**Tuning the mean nearest-neighbour distance of ScP (rock salt) by pressure**

The aim is to find the pressure at which ScP (rock salt) has a mean nearest-neighbour distance of 2.5562 Å, to within 0.0050 Å. The runs use PBEsol in Quantum ESPRESSO. We can only run the calculations at 0, 4, 8, 12 and 16 GPa.

At 0 GPa, the first result is 2.6233 Å. Because pressure usually brings the atoms closer together and the current value is too high, the next setting to try is 4 GPa. This yields 2.5922 Å. A linear estimate based on the last two runs gives 8.6 GPa. Next is 8 GPa, the closest available setting, with a result of 2.5651 Å. The step helped but was too small. A run further along, at 16 GPa, gives 2.5189 Å. The results at 8 GPa and 16 GPa enclose the target. Next comes 12 GPa, between them, which gives 2.5408 Å. Between the neighbouring settings 8 GPa and 12 GPa lies the target of 2.5562 Å, and neither result is within the tolerance. The nearest is 8 GPa, at 2.5651 Å. Linear interpolation between the two results places the target at roughly 9.5 GPa.